For MnCr2Sb3 (P-3m1), the maximum atomic spin moment depends on the biaxial strain in the (0001) plane. The aim is to find the setting that gives 2.811 μB within a tolerance of 0.005 μB, and PBEsol calculations in VASP are used for this. It is assumed that runs are possible at -1, -0.5, 0, +0.5 and +1 % and at no other settings.

A first run is made at 0 %, and a value of 2.772 μB is obtained. This is too low, and from a single run the direction of the next step cannot be known. A second run is therefore made at +1 %, giving 2.826 μB.

A straight-line estimate from the last two runs gives approximately +0.72 %. The nearest possible setting, +0.5 %, is taken, and a value of 2.799 μB results. Between +0.5 % and +1 %, which are neighbours among the available settings, the result passes through 2.811 μB. Neither value is within the tolerance, however. The setting +0.5 % comes closest, giving 2.799 μB. If a straight line is drawn between the two results, the target is met at about +0.72 %.

The runs are collected in the following table, in the order in which they were made.

| strain (%) | max. spin moment of an atom (μB) |
|---|---|
| 0 | 2.772 |
| 1 | 2.826 |
| 0.5 | 2.799 |